The question here is which of 14 crystals of space group P-6m2 that contain nitrogen has a density of 7.577 g/cm³, within 0.200 g/cm³. I calculated the density for one candidate at a time with r2SCAN+SOC in the unnamed plane-wave code.

The following table gives the known mean atomic mass for every candidate.

```
candidate,mean atomic mass (u)
ZrNbN2,53.04
ZrHfN2,74.43
TaMo3N4,65.60
RuMo3N4,55.62
Nb4VC2N3,48.86
Nb4WC2N3,62.15
W3MoN4,87.94
ZrTiN2,41.78
ZrGeN2,47.97
WMo3N4,65.96
NbMo3N4,54.60
ZrMoN2,53.80
ZrNb5N6,53.32
Nb5MoN6,53.71
```

For crystals of space group P-6m2 that contain nitrogen, earlier results indicate that the density is mostly higher where the mean atomic mass is higher. I chose the candidates accordingly.

A first calculation for ZrNbN2 gave 7.798 g/cm³. As the result was above the target, the next candidate needed a lower mean atomic mass. Nb4VC2N3, with 48.86 u, gave 7.596 g/cm³. Its value matches the target of 7.577 g/cm³ within the tolerance, so this is the crystal I was looking for.